Determination of the share of Ni replaced by Ir that gives NiSi2 (fluorite) the required lattice parameter a

At which share of Ni replaced by Ir does NiSi2 (fluorite) attain a lattice parameter a of 5.4854 Å, within a tolerance of 0.0100 Å? Calculations with PET-OMAD-S in UPET 0.3.1 are used to answer this. Runs can be carried out at 0, 25, 50, 75 and 100 % only.

A first calculation is carried out at 25 %. It gives 5.4608 Å. The value falls short of the target, but one run alone does not indicate the direction of change. A second calculation at 75 % gives 5.6001 Å. The runs at 25 % and 75 % fall on opposite sides of the target. The next run, at 50 % between them, gives 5.5297 Å. The workflow reports no setting within the tolerance. The target of 5.4854 Å falls between the results for the adjacent settings 25 % and 50 %. The smaller deviation occurs at 25 %, which gives 5.4608 Å, and a straight-line interpolation between the two results reaches the target at about 34 %.

All runs discussed in this section are collected in the following table, ordered as they were made.

| share replaced (%) | a (Å) |
|---|---|
| 25 | 5.4608 |
| 75 | 5.6001 |
| 50 | 5.5297 |